# Finding a crystal with a chosen effective electron mass among crystals of space group Cmc2_1

Calculations with PBEsol in SIESTA are made for one candidate after another, to find which of 11 crystals of space group Cmc2_1 has an effective electron mass of 0.81 mₑ within 0.02 mₑ.

From earlier calculations, the candidates have the following values of band gap.

<table>
<tr><th>candidate</th><th>band gap (eV)</th></tr>
<tr><td>Na2Se3</td><td>0.468</td></tr>
<tr><td>In2BN3</td><td>1.140</td></tr>
<tr><td>Li2SnO3</td><td>1.980</td></tr>
<tr><td>MgZnCd2O4</td><td>0.606</td></tr>
<tr><td>MgCd3O4</td><td>0.421</td></tr>
<tr><td>GePbO2</td><td>1.306</td></tr>
<tr><td>Mg2HgSe2S</td><td>1.610</td></tr>
<tr><td>Li2S3</td><td>1.387</td></tr>
<tr><td>MgZn3O4</td><td>1.425</td></tr>
<tr><td>Na2GeO3</td><td>2.890</td></tr>
<tr><td>InB2N3</td><td>2.734</td></tr>
</table>

For crystals of space group Cmc2_1, previous results indicate that the effective electron mass is mostly larger where the band gap is larger. Candidates are chosen accordingly.

The first candidate is MgZn3O4, whose effective electron mass comes out as 0.21 mₑ. Since the result is too low, InB2N3 is chosen next for its larger band gap of 2.734 eV. The result is 0.82 mₑ. The crystal therefore meets the requirement, and the search stops after two runs.